The biaxial strain in the (001) plane is varied until the minimum direct gap of SiGe2SnO8 (Pm) equals 1.710 eV to within 0.010 eV. Each run is a calculation with PBEsol in CP2K 2026.2. Runs can be carried out at -1, -0.5, 0, +0.5 and +1 % only.

The first run, at 0 %, gives 1.550 eV.

Being below the target, this result calls for a second run to show the direction of change. At −1 %, the value is 1.708 eV.

This result is within the tolerance, and the search ends after two runs.